The question is at which biaxial strain in the (001) plane the volume per atom of ZrHfGe2O8 (I-4) reaches 10.29 Å³, within 0.02 Å³. Calculations with PBE in VASP 6.6.1 answer it. Each run must use one of the settings -4.5, -3, -1.5 and 0 %.

The search starts at -4.5 %. The value there is 10.16 Å³. The result up to now is too low. The relevant fact is that stretching a crystal usually gives it more volume. This points toward -3 %. At -3 % the value is 10.30 Å³. This lies within the tolerance, and the search ends. A value of exactly 10.29 Å³ is expected near -3.11 %, by interpolation between the runs.